Target: a maximum zone-centre phonon frequency without LO shift of 132.01 cm⁻¹ for AgI (wurtzite), within 1.00 cm⁻¹, set by pressure. Runs use PBEsol in VASP 6.6.1. Runs can be performed at 0, 1, 2 and 4 GPa and at no other setting.

First run: 0 GPa, with 123.74 cm⁻¹. The first run used an extreme setting and gave a value that is too low, which leaves settings on one side only. The next is 1 GPa, giving 131.55 cm⁻¹. The result is within the tolerance, so the search stops here, after two runs.